Picking one of the crystals that contain indium by its effective hole mass

The task is to find which of 8 crystals that contain indium reaches an effective hole mass of 0.24 mₑ ±0.04 mₑ. Candidates are run one by one with PBE in VASP. The structures were relaxed with r2SCAN beforehand.

The minimum direct gap of every candidate is already known from previous calculations:

| candidate | structure | minimum direct gap (eV) |
|---|---|---|
| Lu2Sc2Ga2InN7 | Imm2 | 1.082 |
| AlInO3 | P6_3/mmc | 2.710 |
| LuInSi2O7 | C2 | 3.628 |
| Y2Sc2Ga2InN7 | Imm2 | 1.180 |
| CsInMoS4 | F-43m | 1.299 |
| Sr2TaInO6 | Fm-3m | 4.268 |
| YScInN3 | I4mm | 0.678 |
| AlIn3N4 | Pc | 0.471 |

The choice uses a trend from earlier results for crystals that contain indium: where the minimum direct gap is larger, the effective hole mass is mostly larger too.

First candidate YScInN3, result 0.38 mₑ. Above the target. A smaller minimum direct gap is tried with AlIn3N4 (0.471 eV), which gives 0.26 mₑ. It matches 0.24 mₑ, which ends the search after two runs.